The pressure giving Sr2TaBiO6 (Pmm2) a minimum direct gap of 2.617 eV (within 0.003 eV) is sought. Each run uses r2SCAN in VASP. Runs are available only at 0, 2, 4 and 6 GPa.

At 0 GPa: 2.524 eV.

Result of the first run is below the target. That run already sat at the limit of the range, so the search can only move one way. 2 GPa gives 2.578 eV.

A line through the last two results gives about 3.4 GPa. Nearest setting is 4 GPa, result 2.616 eV.

That meets the tolerance. No further runs needed.